Locating the pressure at which CoRuSi4 (R-3m) reaches a target mean nearest-neighbour distance

Using UPET with PET-OMat-S, we locate the pressure at which CoRuSi4 (R-3m) reaches a mean nearest-neighbour distance of 2.302 Å to within 0.003 Å. The available settings are limited to 0, 3, 6 and 12 GPa.

We start at 0 GPa and obtain 2.331 Å.

We know that pressure usually brings the atoms closer together. As the present value is too high, the search continues with 3 GPa and obtains 2.316 Å.

A straight line through the last two runs reaches the target at about 5.8 GPa. The nearest available setting is 6 GPa, which gives 2.303 Å.

The result meets the target of 2.302 Å within the tolerance, so the search stops after three runs.

The table below lists all runs described above in the order in which we performed them.

```
pressure (GPa),mean nearest-neighbour distance (Å)
0,2.331
3,2.316
6,2.303
```